I looked for the strain along [111] under uniaxial stress at which the maximum zone-centre phonon frequency without LO shift of Sc3SnB (Pm-3m) reaches 492.36 cm⁻¹, within 0.60 cm⁻¹, by calculating it with PBEsol in Quantum ESPRESSO 7.5. Only -2, -1, 0, +1 and +2 % can be used as settings.

A first run at +1 % results in 485.76 cm⁻¹.

The first result lies below the target. To find out which way to go, I made a second run at -1 % and obtained 492.17 cm⁻¹. That is close enough to the target of 492.36 cm⁻¹, and no further runs were needed.